We looked for the pressure that brings the volume per atom of HfTa3Si4 (Pmmm) to 15.018 Å³, with a tolerance of 0.080 Å³, using PET-OMAD-S in UPET 0.3.1. The calculations could be done at 0, 5, 10 and 20 GPa only.

The first run, at 0 GPa, gives 15.833 Å³.

Our current value is too high. From physics we expect that pressure lowers the volume per atom. Following that, we chose 5 GPa, and it gave 15.372 Å³.

Drawing a straight line through the last two results puts the target near 8.8 GPa, so we ran the closest available setting, 10 GPa, and got 14.993 Å³.

This meets the target of 15.018 Å³ within the tolerance, which ends the search.

Here are all of the runs from this section, listed in the order they were carried out.

| pressure (GPa) | volume per atom (Å³) |
|---|---|
| 0 | 15.833 |
| 5 | 15.372 |
| 10 | 14.993 |